For AlGaIn2N4 (I-4), we searched for the biaxial strain in the (001) plane yielding a band gap of 2.10 eV within 0.02 eV, with each run calculated at the GLLB-SC level in GPAW. Structural relaxation preceded these calculations and was done with PBEsol. Runs can be carried out only at -1.5, 0, +1.5 and +3 %, with no intermediate settings.

A first calculation at 0 % gives a value of 2.02 eV. This falls below the target, so a second run at -1.5 % was needed to see which way to proceed, and it gives 2.11 eV. The value is within the tolerance, which ends the search. An exact value of 2.10 eV would correspond, by interpolation, to about -1.33 %.